Which of 12 crystals that contain copper has a bulk modulus of 84 GPa, within 2 GPa? To find out, we calculate the bulk modulus of one candidate after another with PET-MAD-S 1.6 in UPET. For each candidate, the formation energy is already known from previous calculations. The values are:

```
candidate       structure  formation energy (eV/atom)
Ga2CuAsS2           I-4m2                      -0.602
CuSiP2              I-42d                      -0.181
LuYCuOs             F-43m                      -0.321
Al2CuAgSe4            I-4                      -0.741
MgCu2GeTe4            I-4                      -0.343
Al2Cu2TeS3             C2                      -0.813
Cu3AuSn4             C2/m                      -0.020
CuAg5Sn2             Pmm2                       0.063
HfZnCu2Se4          I-42m                      -0.739
Cd2Cu4Si2Te7Se         P1                      -0.184
CdCu4S5               R3m                      -0.343
RbY2CuS4             Cmcm                      -1.963
```

Since earlier results for crystals that contain copper show that a higher formation energy mostly goes with a higher bulk modulus, the formation energy serves as a guide in this search. The first candidate is Cd2Cu4Si2Te7Se, and its bulk modulus comes out as 50 GPa. The result lies below the target. We therefore move to a higher formation energy and calculate CuAg5Sn2 (0.063 eV/atom), which yields 83 GPa. This crystal is the one sought, and the search ends with two runs in total.